Mean nearest-neighbour distance of Cr2O3 (R-3c) as a function of pressure

We want the pressure at which Cr2O3 (R-3c) has a mean nearest-neighbour distance of 1.9183 Å, give or take 0.0010 Å. I used rigid-ion Morse in LAMMPS to find it. Any run would have to use one of 0, 2.5, 5, 7.5 and 10 GPa.

At 0 GPa, the first result is 1.9437 Å. The current value is too high. The relevant fact here is that pressure usually brings the atoms closer together. Following it, the next setting is 2.5 GPa. That run gives 1.9367 Å. A linear estimate through the last two runs points to about 9.1 GPa. 10 GPa is the nearest setting available, and it gives 1.9180 Å. This one is within the tolerance. The search is finished.